**Finding the strain along [11-20] under uniaxial stress at which Mg2GeSnO6 (R3) has the band gap we want**

The goal is a band gap of 3.50 eV for Mg2GeSnO6 (R3), within 0.01 eV. We look for the strain along [11-20] under uniaxial stress that gives it. The runs use r2SCAN+rVV10 in VASP. All structures had already been relaxed with PBE. The values here were calculated on those structures. The catch is that runs exist for -1, 0, +1 and +2 % and for nothing in between.

The first run is at 0 %. It gives 3.61 eV.

Too high. With only one point, the direction is unclear. A second run at +2 % gives 3.47 eV.

We have bracketed it. The target falls between 0 % and +2 %. The next run is at +1 %, giving 3.54 eV.

The search ends without a match. The results for +1 % and +2 % lie on either side of 3.50 eV. These settings are neighbours, and neither is within the tolerance. +2 % is closest, with 3.47 eV. Between them, a straight line crosses the target at about +1.6 %.